Choice of biaxial strain in the (0001) plane for a target strain normal to the plane in Se (P3_221)

Task: find the biaxial strain in the (0001) plane that brings the strain normal to the plane of Se (P3_221) to -0.399 % (tolerance 0.090 %). Method: PBE+D3(BJ), program: GPAW. Only the following settings are available for calculation: -1.6, -0.8, +0.8 and +1.6 %.

A first calculation at -0.8 % returns 0.442 %.
The value so far is too high. Since a crystal that is stretched in a plane usually gets thinner across it, the next run uses +1.6 %. It gives -0.871 %.
A straight line through the last two runs reaches the target at about +0.74 %. The nearest available setting is +0.8 %, which gives -0.447 %.
The deviation from the target -0.399 % is within the tolerance. The search ends here.